### Which biaxial strain in the (001) plane gives ScAlO3 (C2/m) the mean nearest-neighbour distance we want?

The task is to find the biaxial strain in the (001) plane at which ScAlO3 (C2/m) has a mean nearest-neighbour distance of 1.932 Å, within 0.001 Å. I use PET-OMat-S in UPET for the calculations. Runs are available at -1.5, -0.75, 0, +0.75 and +1.5 % and at no other setting.

The first calculation is at 0 %. It gives 1.929 Å. The value so far is too low. Since stretching a crystal usually moves its atoms apart, I know which side to search on, and I try +1.5 % next. It gives 1.936 Å. By a straight line through the two most recent points, the target lies at about +0.64 %. At +0.75 %, the closest setting I can use, I get 1.932 Å. That is close enough to 1.932 Å, and the search ends.